### Finding the biaxial strain in the (001) plane that gives YNbSi2O8 (I-4) a chosen band gap

The band gap of YNbSi2O8 (I-4) is to be brought to 2.992 eV, within 0.010 eV, by a suitable choice of biaxial strain in the (001) plane. The calculations use PBE in GPAW. Calculations can be run only at the settings -3.6, -2.4, -1.2 and 0 %, so the answer has to be taken from among these values.

A first run is made at 0 %. It gives 2.710 eV. The search began at the edge of the available settings, where the result came out too low. This leaves one direction open, and the run with −1.2 % gives 2.810 eV. Following a straight line through the last two runs, the target lies near −3.4 %. The next run uses −3.6 %, the nearest setting, and gives 2.991 eV. This meets the target of 2.992 eV within the tolerance, and no further runs are needed.